# Search over strain along a shortest lattice vector under uniaxial stress for a target mean nearest-neighbour distance of Mo2Se3S (single layer)

Search over strain along a shortest lattice vector under uniaxial stress for Mo2Se3S (single layer). Target mean nearest-neighbour distance: 2.466 Å within 0.001 Å. Each run is a Stillinger-Weber calculation in LAMMPS. The choice is limited to 0, +0.8, +1.6 and +3.2 %. Runs at other settings are not possible.

Run 1, at 0 %: 2.463 Å.

Current value: too low. Since stretching a crystal usually moves its atoms apart, the search moves toward +0.8 %. The run at +0.8 % gives 2.466 Å. This is within the tolerance. The search ends here.